The aim here is to find the pressure at which the lattice parameter c of Ti2SnPbO6 (P4/mmm) reaches 7.759 Å, within 0.004 Å. This is done with calculations using PBEsol in the unnamed plane-wave code. Only a fixed set of settings is available for the runs, namely 0, 1.5, 3, 4.5 and 6 GPa.

Starting at 1.5 GPa, the calculated value is 7.798 Å.

Because pressure usually shortens the lattice parameters, and the value at this point is too high, it makes sense to move to 3 GPa. This run gave 7.779 Å.

Drawing a straight line through the last two results puts the target at about 4.6 GPa. The closest available setting is 4.5 GPa, and there the value is 7.760 Å.

This is within the tolerance of the target, so the search ends here.